The volume per atom of 11 crystals that contain palladium is calculated one by one with r2SCAN (unnamed code) until one reaches 13.231 Å³ within 0.400 Å³.

Mean atomic mass is available for every candidate:

| candidate | structure | mean atomic mass (u) |
|---|---|---|
| PdSnBr6 | R-3 | 88.07 |
| NiPd2Ir5Si8 | Cm | 91.08 |
| Pd3C | R-3c | 82.82 |
| NiPd | R-3m | 82.56 |
| Cu3Pd3Sn2 | P-6m2 | 93.41 |
| Fe5Ni2Pd2Pt | P4mm | 80.45 |
| MnPdSb | half-Heusler | 94.37 |
| Mn2Fe3Pd7 | Fmmm | 85.20 |
| PdPtSi2 | P2_1/m | 89.42 |
| PdSn4 | Ccce | 116.25 |
| PdPtSiGe | P2_1/m | 100.55 |

Earlier results for crystals that contain palladium show that a higher mean atomic mass mostly goes with a larger volume per atom. This guides the choice of candidates here.

Mn2Fe3Pd7 first. Result 14.463 Å³.

Above target, so lower mean atomic mass next: Pd3C, mean atomic mass 82.82 u, gives 13.159 Å³.

Accepted as the crystal looked for. Total: two runs.